At which share of Ba replaced by Cs does the volume per atom of Ba (bcc) come to 58.0 Å³, within 2.0 Å³? This was determined from PBEsol calculations in VASP. Only a fixed set of settings can be used for the runs, namely 0, 25, 50, 75 and 100 %.

Starting at 50 %, the result is 75.8 Å³.
Because the value lies above the target and the direction is unknown after one run, a run at 25 % followed. It gives 64.9 Å³.
From a straight line through the two most recent results, the target should be met near 9 %. The run was made at 0 %, the nearest possible setting, giving 58.1 Å³.
With this, the tolerance is satisfied and the search was stopped.